The aim is to find the strain along [100] under uniaxial stress at which SiGe2Pb (Pmm2) has a uniaxial stress of −1.1 GPa, to within 0.1 GPa. Calculations were performed with PBE using CP2K. The search is restricted to the computed settings, namely -1.6, -0.8, +0.8 and +1.6 %.

At +1.6 %, the initial calculation yields 1.1 GPa. As more stretching needs more tensile stress, and the value obtained so far was too high, the search continued with +0.8 %. The result was 0.6 GPa. A straight line through the last two runs reaches the target at about −1.92 %. The nearest available setting is −1.6 %, which gives −1.2 GPa. This value lies within the tolerance of the target, and the search stops after three runs.